The aim is to find, among 10 films that contain cadmium, a crystal whose band gap is 2.265 eV to within 0.090 eV. Each candidate is calculated in turn with PBE using GPAW.

The table below lists the mean nearest-neighbour distance for each candidate, taken from earlier calculations.

| candidate | crystal structure | film | mean nearest-neighbour distance (Å) |
|---|---|---|---|
| Cd3Ag2(001) | – | 11 Å, Ag at the surface | 2.937 |
| Mg2ScCd(0001) | – | 7 Å, Mg at the surface | 3.074 |
| HgCdTe2(11-20) | R3m | 7.1 Å | 2.814 |
| BaCd2As2(10-11) | P-3m1 | 10.6 Å | 2.834 |
| MgCdTe2(11-20) | R3m | 4.6 Å | 2.755 |
| Cd5Te2Se3(100) | Imm2 | 4.5 Å | 2.638 |
| Zn3InCd2(11-20) | – | 9 Å, In at the surface | 2.736 |
| MgZn2CdS4(11-20) | P3m1 | 9.9 Å | 2.359 |
| CdHgTeSe(11-20) | R3m | 9.1 Å | 2.694 |
| CaCd2P2(11-20) | P-3m1 | 8.6 Å | 2.671 |

Since earlier results for films that contain cadmium show that a larger mean nearest-neighbour distance mostly comes with a smaller band gap, that relation is used to decide which candidate to try.

The first candidate is CdHgTeSe(11-20), and its band gap comes out at 0.969 eV.

That is too low, so the next candidate should have a mean nearest-neighbour distance that is smaller: MgZn2CdS4(11-20), with 2.359 Å. It gives 2.239 eV.

This is the crystal we were looking for, so the search stops here.